**Identifying a crystal with a required minimum direct gap among crystals that contain boron**

The aim of this search is to identify, among 16 crystals that contain boron, one whose minimum direct gap equals 1.816 eV to within 0.200 eV. Each candidate was calculated individually with SIESTA at the PBE level.

The volume per atom of each candidate, as known from earlier calculations, is listed in the table below.

| candidate | volume per atom (Å³) |
|---|---|
| B3Sb2As (I-4m2) | 17.2 |
| ScB3N4 (Cm) | 8.7 |
| ScB3N4 (P3m1) | 7.7 |
| RbBF4 (P4/mbm) | 12.3 |
| LiPbBO4 (I-4) | 12.4 |
| Sc5BN6 (P3m1) | 13.3 |
| Al3B3PN5 (P3m1) | 9.4 |
| B5SbP4 (Imm2) | 13.2 |
| LiGeBO4 (I-4) | 10.4 |
| AlBP2 (P3m1) | 16.3 |
| B3SbP2 (I-4m2) | 14.0 |
| GaB3As4 (R3m) | 16.5 |
| BP (wurtzite) | 12.0 |
| InB2PN2 (Cm) | 15.8 |
| BN (zinc blende) | 6.0 |
| Li3BN2 (I4_1/amd) | 9.6 |

Earlier results for crystals that contain boron show that those with a larger volume per atom mostly have a smaller minimum direct gap, and this trend was used to guide the choice of candidates.

For B3Sb2As, taken first, the result is 0.948 eV.

The value lies below the target. The next candidate, InB2PN2, has a smaller volume per atom of 15.8 Å³ and yields 0.910 eV.

The result for InB2PN2 moved away from the target, contrary to the rule of thumb, so the volume per atom is evidently not the only factor. Being below the target, this result points to a smaller volume per atom. B3SbP2, with 14.0 Å³, was therefore calculated next and gives 0.559 eV.

The calculation for B3SbP2 runs counter to the rule of thumb, indicating that factors other than the volume per atom also play a role. As the result falls short of the target, we turned to RbBF4, whose volume per atom is smaller (12.3 Å³). The calculated value is 6.193 eV.

Joining the last two points by a straight line suggests a volume per atom of roughly 13.6 Å³. We therefore calculated Sc5BN6 (13.3 Å³), the closest of those left, obtaining 1.919 eV.

This crystal is therefore the one sought, and the search ends here.